**Finding the biaxial strain in the (001) plane that gives KLiTe (P4/nmm) a chosen static permittivity**

Suppose we need the static permittivity of KLiTe (P4/nmm) to be 8.71, within 0.04. We find the biaxial strain in the (001) plane that achieves this by calculating with PBEsol in VASP 6.6.1 at one setting after another. Keep in mind that the search is limited to the settings -1.5, 0, +1.5 and +3 %, because runs can only be carried out at these.

To start, we try 0 %, which gives 8.45. We are below the target. To learn which way to go, we need a second run, and at +3 % it gives 9.06. Assuming the result changes linearly through the last two runs, the target lies at about +1.3 %. Using the nearest possible setting, +1.5 %, we obtain 8.71. This meets the target within the tolerance, and the search stops here. All together, three runs were made.